Selecting from crystals of space group F-43m by target phonon-limited resistivity at 300 K

The aim is to find, among 9 crystals of space group F-43m, one with a phonon-limited resistivity at 300 K of 21 μΩ cm, to within 2 μΩ cm. The phonon-limited resistivity at 300 K is calculated with r2SCAN in the unnamed plane-wave code, one candidate at a time. Earlier calculations supply the Fermi velocity for the candidates, tabulated here.

```
candidate  mean Fermi velocity (×10⁵ m/s)
TiAlNiCu                            3.291
AlCu2Ru                             5.357
TaNbRuW                             3.404
TaW2Mo                              7.593
TiNbMo2                             5.247
TaVRuW                              3.202
TaRuWMo                             4.179
TiTaIrMo                            4.768
TiAlCuRh                            3.079
```

Among crystals of space group F-43m, a higher Fermi velocity has mostly gone with a lower phonon-limited resistivity at 300 K in earlier results. The choice follows this.

Starting with TaRuWMo, the calculated phonon-limited resistivity at 300 K is 46 μΩ cm. That is too high. The next candidate has a higher Fermi velocity: TaW2Mo (7.593 ×10⁵ m/s), which gives 5 μΩ cm. Below target. Next is AlCu2Ru, whose Fermi velocity is lower, at 5.357 ×10⁵ m/s. It returns 8 μΩ cm. As the value is below the target, TiTaIrMo is chosen next for its lower Fermi velocity of 4.768 ×10⁵ m/s. It yields 11 μΩ cm. Search closed without a match. On the results so far and the rule guiding the search, the wanted crystal should have a Fermi velocity between 4.179 ×10⁵ m/s and 4.768 ×10⁵ m/s, but none of the untried candidates falls within that range. The nearest result was that of TiTaIrMo, at 11 μΩ cm.